The aim was to find the share of S replaced by Se at which the band gap of ZnS (zinc blende) reached 1.287 eV, within 0.040 eV. This was answered with revPBE calculations in FLEUR. These calculations used structures relaxed previously with PBE. No runs were possible between or beyond the listed settings, which were 0, 25, 50, 75 and 100 %.

The search began at 0 %, which gave 2.143 eV. After the first run at an extreme setting gave a value that was too high, the search was limited to settings on one side. The result for 50 % was 1.602 eV.

A straight line through the last two runs reached the target at about 79 %. The nearest setting available, 75 %, gave 1.434 eV. A linear estimate from the last two runs put the target at about 97 %. The run was made at 100 %, the nearest available, and gave 1.275 eV. This was within the tolerance, and the search ended after four runs.